At what biaxial strain in the (001) plane does the elastic constant C13 of SiO2 (rutile) reach 172.08 GPa, within 2.00 GPa? We answer this with PBEsol calculations in Quantum ESPRESSO 7.5. Runs are limited to 0, +0.8, +1.6 and +2.4 %, and no intermediate settings are available.

We begin at +2.4 %, which gives 160.23 GPa. A value that is too low at the outermost setting leaves only one direction for the search. The next run therefore used +1.6 %, and the value obtained was 168.44 GPa. Moving further in the same direction, to +0.8 %, is the next step, since the last one was right but insufficient. It gives 177.25 GPa. No setting meets the tolerance. The target of 172.08 GPa lies between the results for the neighbouring settings +0.8 % and +1.6 %, but neither is close enough. The closer of the two is +1.6 %, with 168.44 GPa, and a straight line between the two results reaches the target at about +1.27 %.